### Worked exercise: setting the lattice parameter c of MgSnS2 (P4/nmm) through the pressure

We wanted to find the pressure at which the lattice parameter c of MgSnS2 (P4/nmm) came to 7.468 Å, within 0.050 Å, and answered this with r2SCAN+rVV10 calculations in VASP 6.6.1. Only 0, 2, 4 and 6 GPa were open to calculation, so the answer had to be chosen from among these values.

The first run, at 0 GPa, gave 8.626 Å. At this stage the value was too high. It is known that pressure usually shortens the lattice parameters. The search therefore continued with 4 GPa, and the result was 7.598 Å. The last step went the right way but not far enough, so the next run was made further on, at 6 GPa. It gave 7.324 Å. The search stopped at the neighbouring settings 4 GPa and 6 GPa. Their results enclosed the target of 7.468 Å, yet neither came within the tolerance. Of the two, 4 GPa came closer, giving 7.598 Å. Interpolating in a straight line gave an estimate of about 4.9 GPa.